We want the volume per atom of MgTiBi2O6 (R-3) to come to 12.19 Å³, within 0.06 Å³, and ask which biaxial strain in the (0001) plane achieves this. The answer comes from PBEsol calculations in VASP 6.6.1. Only the settings -3, -1.5, 0, +1.5 and +3 % are open to calculation, and no values in between can be tried.

Starting at −1.5 %, we find 11.95 Å³. So far the value is too low. Physics gives a clear hint here: stretching a crystal usually gives it more volume. Following that hint, we move to +1.5 % and obtain 12.50 Å³.

Drawing a straight line through the last two results, we expect the target at roughly −0.2 %. We run at 0 %, the closest available setting, and obtain 12.22 Å³. This result lies within the tolerance, which completes the search.